This search looks through 13 crystals of space group P4/mmm for a formation energy of −2.742 eV/atom, within 0.100 eV/atom. I ran PBE calculations in Quantum ESPRESSO for one candidate after another. The mean nearest-neighbour distance of each candidate is known from earlier calculations and is listed below.

| candidate | mean nearest-neighbour distance (Å) |
|---|---|
| Mn3Fe2Ni5 | 2.50 |
| Sr2HfSnO6 | 2.23 |
| HfTiC2 | 2.25 |
| Sr3Hf2NbO9 | 2.22 |
| Sr2ScVO6 | 2.09 |
| CsPbIF2 | 2.89 |
| BaCa2PbO | 2.76 |
| LaSnPb2 | 3.48 |
| SrZnO2 | 2.40 |
| Zn2NiCu | 2.54 |
| LaLuGa2O6 | 2.07 |
| Sc2AlGaN4 | 2.15 |
| Na2TaNbO6 | 2.15 |

Among crystals of space group P4/mmm, earlier results indicate that a larger mean nearest-neighbour distance usually comes with a higher formation energy. This tells me which candidate to try.

I began with BaCa2PbO, whose formation energy I calculated as −1.406 eV/atom.

Since the value exceeds the target, I took Sr2HfSnO6, whose mean nearest-neighbour distance is smaller at 2.23 Å. The result was −2.726 eV/atom.

With this result inside the tolerance, I have found the crystal, after two runs.